Biaxial strain in the (001) plane as a means of setting the density of NaLi4Ag3S4 (P-43m)

The aim is to determine the biaxial strain in the (001) plane for which NaLi4Ag3S4 (P-43m) attains a density of 3.677 g/cm³, within a tolerance of 0.006 g/cm³. The calculations are carried out in GPAW with PBE. Calculations are available only at the following settings: -1, 0, +1 and +2 %.

Starting at 0 %, the value obtained is 3.755 g/cm³.
So far the result is too high. It is known that stretching a crystal usually lowers its density. The search therefore moves to +1 %, which yields 3.714 g/cm³.
A linear estimate based on the last two results places the target near +1.9 %. The closest setting that can be used is +2 %, and it yields 3.674 g/cm³.
This value meets the target of 3.677 g/cm³ within the tolerance, which concludes the search.